Sought is a crystal among 15 single layers that contain selenium whose ionisation energy lies within 0.06 eV of 5.54 eV. Calculations use PBE in the unnamed plane-wave code, one candidate after another.

For each candidate, earlier calculations provide the mean nearest-neighbour distance:

| candidate | mean nearest-neighbour distance (Å) |
|---|---|
| SnSeS | 2.6504 |
| InBiTe2Se | 2.9195 |
| HfSe2 | 2.6886 |
| ScSbTe2Se | 2.7822 |
| BiAsTe2Se | 2.8380 |
| HfSn3SeS7 | 2.5781 |
| GeSeS | 2.4838 |
| TiSn3SeS7 | 2.5116 |
| MoSe2 | 2.5415 |
| TiW2Se5S | 2.4980 |
| ZrSn3SeS7 | 2.5678 |
| ZrTiSe4 | 2.6062 |
| Hf4Se7S | 2.6516 |
| GaIn3Te2SeS | 2.6143 |
| SbAsTe2Se | 2.8479 |

Since earlier results for single layers that contain selenium mostly pair a larger mean nearest-neighbour distance with a lower ionisation energy, this trend directs the search.

For HfSn3SeS7, the first candidate, the calculation gives 6.53 eV. Too high. Next is BiAsTe2Se, chosen for its larger mean nearest-neighbour distance of 2.8380 Å, and it gives 5.02 eV. By a linear estimate from the last two results, the target lies at a mean nearest-neighbour distance near 2.7485 Å. Closest among the rest is ScSbTe2Se, at 2.7822 Å, which gives 5.22 eV. Drawing a straight line through the last two results gives a mean nearest-neighbour distance of about 2.6929 Å for the target. Next, then, is HfSe2 (2.6886 Å), with 5.57 eV. Here the crystal meets the target of 5.54 eV, and no further candidates need checking.